### Which of the crystals that contain mercury has the wanted Fermi velocity

We look among 11 crystals that contain mercury for one with a Fermi velocity of 4.44 ×10⁵ m/s, within 0.20 ×10⁵ m/s. Each candidate is calculated separately with SCAN in VASP. Keep in mind that the geometries come from a PBEsol relaxation carried out beforehand.

Below is the mean atomic mass of each candidate, known before the search starts.

| candidate | structure | mean atomic mass (u) |
|---|---|---|
| HgPbSeS | Pmm2 | 130 |
| HgCdTe2 | R-3m | 142 |
| CdHgTeSe | R3m | 130 |
| Hg2SeS | R-3m | 128 |
| HgGeTe2 | R-3m | 132 |
| InHg2 | I4/mmm | 172 |
| MgHgTeSe | R3m | 108 |
| HgPbTeS | P4/mmm | 142 |
| ZnHgTeSe | R3m | 118 |
| HgPbSeS | P4/mmm | 130 |
| HgPbTeSe | P4/mmm | 154 |

In earlier work on crystals that contain mercury, crystals with a higher mean atomic mass mostly had a higher Fermi velocity. We rely on this trend, within crystals that contain mercury, to pick the next candidate. Our first candidate, CdHgTeSe, gives 5.29 ×10⁵ m/s. The value exceeds the target. Next is Hg2SeS, with a lower mean atomic mass, namely 128 u. The calculation gives 5.47 ×10⁵ m/s. Here the trend breaks down: Hg2SeS ends up further from the target. We keep in mind that the mean atomic mass is only a rough guide and continue. Since the result lies above the target, a crystal with a lower mean atomic mass is taken next: ZnHgTeSe, at 118 u, which gives 5.63 ×10⁵ m/s. This is a step in the wrong direction: ZnHgTeSe moved away from the target even though the mean atomic mass suggested otherwise. We carry on. Since the value is too high, the next choice is MgHgTeSe, whose mean atomic mass is lower at 108 u. The result is 4.47 ×10⁵ m/s. This is the crystal that meets the target of 4.44 ×10⁵ m/s, so the search is complete.